This section searches for the biaxial strain in the (0001) plane at which In4Te2SeS (P3m1) has an in-plane stress of -0.812 GPa, within 0.100 GPa. The runs use vdW-DF-C09 in SIESTA. Results are available for -1.5, -0.75, +0.75 and +1.5 %, and nowhere in between.

The first run, at -1.5 %, gives -1.057 GPa. It is known that more stretching needs more tensile stress. With the current value too low, the next setting is +0.75 %, and it gives 0.431 GPa. Results at -1.5 % and +0.75 % lie on either side of the target, so -0.75 %, lying between them, is next. It gives -0.545 GPa. The search ends without a match. Results for the neighbouring settings -1.5 % and -0.75 % enclose the target of -0.812 GPa, yet both fall outside the tolerance. Of the two, -1.5 % comes closest, at -1.057 GPa. Linear interpolation places the target at about -1.14 %.